We look for a crystal with a longitudinal speed of sound of 2.9 km/s, within 0.1 km/s, among 9 crystals of three elements. Candidates are calculated one at a time with PET-MAD-S 1.6, using UPET.

The known mean atomic mass of all candidates is listed below.

| candidate | structure | mean atomic mass (u) |
|---|---|---|
| Nb6AlIn | Pm-3 | 87.4 |
| Ba2SbI | P4/mmm | 130.8 |
| ScGaAu | P6_3mc | 103.9 |
| Ag3Au3Sn2 | Pmn2_1 | 144.0 |
| Nb6AlPb | Pm-3 | 99.0 |
| CuAsN2 | I-42d | 41.6 |
| Pb3Se2S | P-3m1 | 135.3 |
| HgSnBi2 | R3m | 184.3 |
| RbYS2 | R-3m | 59.6 |

Earlier results for crystals of three elements show that those with a higher mean atomic mass mostly have a lower longitudinal speed of sound. This guides the choice of candidates.

Starting with CuAsN2, the calculated longitudinal speed of sound is 6.5 km/s.

That is too high. A candidate with a higher mean atomic mass is needed, so HgSnBi2 (184.3 u) comes next and gives 2.5 km/s.

This is too low, so the next candidate has a lower mean atomic mass: Ag3Au3Sn2, whose mean atomic mass is 144.0 u. It gives 2.9 km/s.

The result lies within the tolerance, which makes this the crystal the search set out to find.